## Screening crystals of space group I-4m2 for effective electron mass

The aim is a crystal among 14 crystals of space group I-4m2 whose effective electron mass is 0.15 mₑ, within 0.02 mₑ. The effective electron mass is obtained with LDA in CP2K for one candidate after another.

The following values of band gap come from earlier calculations on the candidates.

```
candidate    band gap (eV)
Al2InP3              1.444
Zn5TeS4              1.049
AlGa2Sb3             0.499
Ti3Si4SnS16          0.402
Y2VAsO8              3.406
AlGa4N5              2.235
AlIn2AsP2            0.841
Mg2Zn3O5             1.483
B3PN2                1.248
Ga2InAs2P            0.324
Zn4CdSe5             0.971
Zn4CdS5              1.686
ZrGeO4               3.283
AlIn2N3              0.610
```

For crystals of space group I-4m2, earlier results link the band gap to the effective electron mass: where the band gap is larger, the effective electron mass is mostly larger. The choice of candidates follows this. The first candidate is AlGa2Sb3, with an effective electron mass of 0.04 mₑ. The target lies above this value, so AlIn2N3, at a larger band gap of 0.610 eV, is calculated next: 0.10 mₑ. Since the value is below the target, Zn4CdSe5 is chosen for its larger band gap of 0.971 eV. Its result is 0.08 mₑ. Against expectation, Zn4CdSe5 gives a value further from the target. The band gap is not the whole story, and further candidates follow. With the value too low, the next candidate is Zn5TeS4, with a larger band gap (1.049 eV). It yields 0.14 mₑ. The crystal matches the target of 0.15 mₑ. The search ends after four runs.